At which share of In replaced by Al does the density of GaInN2 (R-3m) reach 7.2 g/cm³, within 0.1 g/cm³? We answer this with PBE calculations in VASP. Only the settings 0, 25, 75 and 100 % are available for runs.

A first run at 75 % returns 6.3 g/cm³.
This is too low, and one run does not show which way to move, so the second run goes to 100 %. It gives 5.7 g/cm³.
A straight line through the two latest results meets the target near 37 %, so the next run uses 25 % and returns 7.3 g/cm³.
The target of 7.2 g/cm³ is met within the tolerance, so no further run is needed.